# Crystals of space group P6_3/mmc with a specified volume per atom

Which of the 14 crystals of space group P6_3/mmc has a volume per atom of 23.7 Å³, to within 0.6 Å³? Calculations with PBE in VASP answer this, taking one candidate at a time.

The following table gives the known mean atomic mass of all candidates.

```
candidate  mean atomic mass (u)
TiMoN2                    42.96
Cr2AlC                    35.75
CO2                       14.67
CsMnI3                   113.71
Zr9CoW3Mo                109.10
Hf2AlCo3                  93.46
Er9MnW4                  163.97
AlInSe3                   75.74
LuN                       94.49
MnGaPt                   106.58
Hf2S                     129.68
Co3Ir                     92.25
V2Pd3Sb4                 100.91
Sc2Al3Co                  38.30
```

For crystals of space group P6_3/mmc, earlier results indicate that the volume per atom is mostly larger where the mean atomic mass is higher. The search uses this as a guide.

Run 1: CO2, 10.6 Å³. Too low. Next: Co3Ir, with a higher mean atomic mass (92.25 u). Result: 11.8 Å³. The result falls short of the target. The next candidate has a higher mean atomic mass: Er9MnW4 (163.97 u), giving 24.0 Å³. This is the crystal sought. The search is complete after three runs.